### Finding the pressure at which Hf2CoNi2Si4 (Imm2) reaches a given mean nearest-neighbour distance

The task is to find the pressure at which Hf2CoNi2Si4 (Imm2) has a mean nearest-neighbour distance of 2.3919 Å, within 0.0010 Å. For this, calculations are made with PBE in VASP. Runs are restricted to a fixed set of settings, namely 0, 2.5, 5 and 10 GPa.

The search is started at 0 GPa, where 2.4036 Å is obtained. So far the result is too high. It is known that pressure usually brings the atoms closer together. Accordingly, 5 GPa is tried next, and 2.3879 Å is obtained.

Since the target falls between the values found at 0 GPa and 5 GPa, a setting between them is chosen next: 2.5 GPa. This gives 2.3952 Å. The search ends here without success. Between 2.5 GPa and 5 GPa there is no further setting, and the target of 2.3919 Å is passed somewhere between their results, yet both lie outside the tolerance. 2.5 GPa gives the nearest value, 2.3952 Å. Interpolating linearly, about 3.6 GPa would be needed.